To find the share of Cd replaced by Zn for which the Debye temperature of BaCd (CsCl type) equals 156.86 K within 1.00 K, we run a series of PET-OMAD-S calculations in UPET. We can run calculations at 0, 33.3, 66.7 and 100 %, and at no other settings.

Our first run is at 100 % and gives 177.88 K. With the first run already at an end of the range and its value too high, there was just one direction left to go. Moving that way to 33.3 % gave 157.41 K. That is within the tolerance, so the search stops here.